## Searching crystals of two elements for a given density of states near the Fermi level

Here we have 8 crystals of two elements, and we want the one whose density of states near the Fermi level is 0.40 states/eV per atom, within 0.03 states/eV per atom. We'll compute density of states near the Fermi level candidate by candidate with vdW-DF-cx in Quantum ESPRESSO. The structures themselves were relaxed beforehand with PBE+D3(BJ).

Here's the mean atomic mass of each candidate, which we already know:

```
candidate	mean atomic mass (u)
PtTe2 (CdI2 type)	150.1
BiSe2 (P6_3/mmc)	122.3
BiI (P6_3/mmc)	167.9
In3Te4 (R-3m)	122.1
BiI (zinc blende)	167.9
NbS2 (R3m)	52.3
InBi (P4/nmm)	161.9
PtSe2 (CdI2 type)	117.7
```

For crystals of two elements, a higher mean atomic mass has mostly gone with a higher density of states near the Fermi level in earlier results, so that's a useful guide here. Starting with In3Te4, the result is 0.24 states/eV per atom. This is too low. A crystal with a higher mean atomic mass is next. This is PtTe2, with a mean atomic mass of 150.1 u. It gives 0.42 states/eV per atom. This crystal fits, and the search ends after two runs.